**Search over biaxial strain in the (0001) plane for a target volume per atom of W2MoS6 (P3m1)**

Calculations with LDA, performed in GPAW, were used to establish at which biaxial strain in the (0001) plane the volume per atom of W2MoS6 (P3m1) came to 16.28 Å³ within a tolerance of 0.05 Å³. Runs were possible only at the following settings: -3, -1.5, 0 and +1.5 %.

The first run, at 0 %, gave 16.98 Å³. The current value was too high, and because stretching a crystal usually gives it more volume, the search turned to the side this implied. At -1.5 % the result was 16.64 Å³.

A linear estimate from the last two runs placed the target near -3.1 %. The run was made at the closest available setting, -3 %, and gave 16.31 Å³. This value satisfied the tolerance set for the target, and the search finished after three runs in total.